The question addressed here is which pressure gives In2SbAs (P3m1) a density of 5.771 g/cm³, with a tolerance of 0.020 g/cm³. The answer is obtained from AM05 calculations in VASP 6.6.1. The set of admissible settings is restricted to 0, 1.5, 3 and 4.5 GPa.

At 0 GPa, the starting point, the calculation returns 5.593 g/cm³. With the value too low, the relation that pressure raises the density determines the side on which to continue. The run at 1.5 GPa returns 5.767 g/cm³. As this lies within the tolerance, the search terminates here.